Density of crystals of space group Immm: selection of a candidate

The density of 14 crystals of space group Immm is calculated one candidate after another with PBEsol in VASP 6.6.1, until one is within 0.2 g/cm³ of 7.8 g/cm³.

For all candidates the mean atomic mass is known in advance. The values are:

| candidate | mean atomic mass (u) |
|---|---|
| Sc3Hf2N3O4 | 50 |
| Zr2HfTiO8 | 45 |
| Na9SbP2 | 33 |
| CaZnCd2F8 | 40 |
| CrGe2Se2S | 65 |
| Al3Si2 | 27 |
| Hf2SN2 | 83 |
| Co4NiSi10 | 38 |
| NbVSn2O8 | 42 |
| YSc2Ga2N5 | 39 |
| Rb2CdI3Cl | 100 |
| Eu2MgO3 | 63 |
| ZrVSi2 | 50 |
| CoPt2Si6 | 69 |

The choice was guided by earlier results for crystals of space group Immm, in which a higher mean atomic mass mostly comes with a higher density.

The search begins with NbVSn2O8, which gives 6.1 g/cm³. The result is too low, so a crystal with a higher mean atomic mass is chosen next: Eu2MgO3, with 63 u. It gives 7.7 g/cm³. This crystal is therefore the one that was looked for.